**Crystals of space group Immm that contain sulfur with a target Debye temperature: a computational search**

Among 10 crystals of space group Immm that contain sulfur, we seek one with a Debye temperature of 257 K within 7 K. The Debye temperature is calculated for one candidate at a time with PBEsol in the unnamed plane-wave code.

Previously calculated values of the volume per atom are available for all candidates and are reported in the table that follows.

| candidate | volume per atom (Å³) |
|---|---|
| Mg2SnS3 | 19.8 |
| Sn3Se2S | 25.4 |
| Mn2ZnS3 | 15.5 |
| Sn3PbSeS3 | 24.8 |
| Ge3Se2S | 20.7 |
| Ba2SrS3 | 30.0 |
| Sc2TeS2 | 24.1 |
| Pb3SeS2 | 26.6 |
| Cd3Se2S | 21.4 |
| Pb3Se2S | 27.5 |

Among crystals of space group Immm that contain sulfur, previous calculations indicate that a larger volume per atom generally accompanies a lower Debye temperature, and the selection is made accordingly.

The search starts with Pb3SeS2, which gives 221 K. The value lies below the target. The next candidate, Sc2TeS2, has a smaller volume per atom of 24.1 Å³ and gives 330 K. From a straight line through the last two results, a volume per atom of about 25.8 Å³ is expected to meet the target. The remaining candidate nearest to this is Sn3Se2S, at 25.4 Å³, giving 261 K. Accordingly, this is the crystal in question, and the search ends here.